# Which of the crystals that contain germanium meets the band gap requirement

We search 9 crystals that contain germanium for a band gap of 0.167 eV within 0.040 eV, running r2SCAN in GPAW 26.7.0 on one candidate after another. We relax all structures with PBE before these calculations.

Each candidate's mean atomic mass is already known and appears below.

```
candidate           mean atomic mass (u)
YCd2Ge2 (P-3m1)                    91.80
SiGeO4 (Cmmm)                      27.45
SiGe3 (P3m1)                       61.49
GeTe4C (C2)                        99.17
MgGeN2 (R3m)                       31.24
SiGe (P-3m1)                       50.36
LiGe2BiO6 (P4/mmm)                 45.72
TiNbSiGe (Pmm2)                    60.37
TiTaSiGe (Pmm2)                    82.38
```

Earlier results show a trend within crystals that contain germanium. A higher mean atomic mass mostly comes with a smaller band gap, which points to the next candidate. Starting with TiTaSiGe, we obtain 0.000 eV. That is too low, so the next candidate has a lower mean atomic mass: SiGe3, at 61.49 u. It gives 0.186 eV. The result lies within the tolerance, so this is the crystal we look for, found after two runs.